The aim is to find the biaxial strain in the (001) plane that gives Ba2HfPbO6 (P4/mmm) a band gap of 0.167 eV, to within 0.009 eV. We run calculations with PBE in the unnamed code to find it. The runs are limited to 0, +1, +2 and +3 %.

The first result, at +3 %, is 0.145 eV. The search started at one end of the range, and the result was too low. That leaves only the settings on one side. I chose +1 % for the next run. The result was 0.230 eV. The results at +1 % and +3 % are on either side of the target. We try +2 %, which lies between them. This gives 0.188 eV. The search ends without a match. The target is 0.167 eV. The results for +2 % and +3 % lie on either side of it, but neither is close enough. The best is +2 %, which gave 0.188 eV. Linear interpolation puts the target at about +2.5 %.